We want to know at which biaxial strain in the (001) plane the mean nearest-neighbour distance of TlPt5Si (P4/mmm) reaches 2.5655 Å, within 0.0020 Å. We answer this with PBEsol calculations in VASP 6.6.1. Runs are available at 0, +0.75, +1.5 and +2.25 % and at no other settings.

A first calculation at +0.75 % returns 2.5539 Å. The value obtained so far is too low. Since stretching a crystal usually moves its atoms apart, the next run uses +2.25 %, which gives 2.5771 Å. At +1.5 %, the available setting closest to the linear estimate of +1.50 % from the last two runs, the result is 2.5654 Å. This is within the tolerance, so the search is complete.